We look for the biaxial strain in the (001) plane that brings the mean nearest-neighbour distance of NaSb (P4/mmm) to 3.2765 Å within 0.0050 Å, calculating with PET-OMat-S in UPET. The possible settings for a run are limited to -1, 0, +1 and +2 %, so the answer has to be found among these values.

A first calculation at 0 % returns 3.3064 Å.

The value so far is too high. Since stretching a crystal usually moves its atoms apart, the next run moves to -1 %, which gives 3.2734 Å. This value satisfies the tolerance, so the protocol stops at this point.